The aim was to find the strain along [110] under uniaxial stress that brings the uniaxial stress of SiGeSn2 (P-4m2) to 0.699 GPa, within a tolerance of 0.070 GPa, on the basis of LAK calculations carried out in VASP. Runs can be carried out only at -1, -0.5, +0.5 and +1 %, with no intermediate settings.

At −1 %, the initial run returns −0.735 GPa.

With the current value too low, the choice of the next setting follows from the fact that more stretching needs more tensile stress. Accordingly, +0.5 % is calculated next and yields 0.372 GPa.

The linear estimate based on the last two runs is about +0.94 %, and the closest setting that can be used, +1 %, gives 0.747 GPa.

This value is within the tolerance, so the search ends after three runs.